The task is to find, among 9 films that contain selenium, one whose ionisation energy is 4.9 eV, within 0.1 eV. I calculate candidates one by one with PBE in SIESTA. Before these calculations, r2SCAN serves to relax the crystal structures. From earlier calculations, the candidates have the following values of band gap.

| candidate | crystal structure | film | band gap (eV) |
|---|---|---|---|
| Zn5TeSe2S2(100) | Imm2 | 8.0 Å | 1.9 |
| InCuSeS(010) | Cc | 11.9 Å | 0.7 |
| SnPbSe2(11-20) | R-3m | 13.0 Å | 0.8 |
| ZnCdSeS(11-20) | R3m | 10.0 Å | 1.7 |
| RbBSe3(001) | P2_1/c | 5.9 Å | 1.6 |
| Zn2SeS(11-20) | P3m1 | 3.9 Å | 3.5 |
| Zn5Te4Se(11-20) | R3m | 4.2 Å | 2.8 |
| Cd2HgSeS2(010) | Cm | 6.2 Å | 1.6 |
| BaSe2(010) | C2/c | 9.6 Å | 0.9 |

Earlier results for films that contain selenium show that those with a larger band gap mostly have a higher ionisation energy, and I use that to guide the choice.

The first candidate is Cd2HgSeS2(010), with an ionisation energy of 5.7 eV. Since the result lies above the target, I pick InCuSeS(010), whose band gap is smaller at 0.7 eV. It gives 4.9 eV. That is within the tolerance, so this is the crystal the search was for.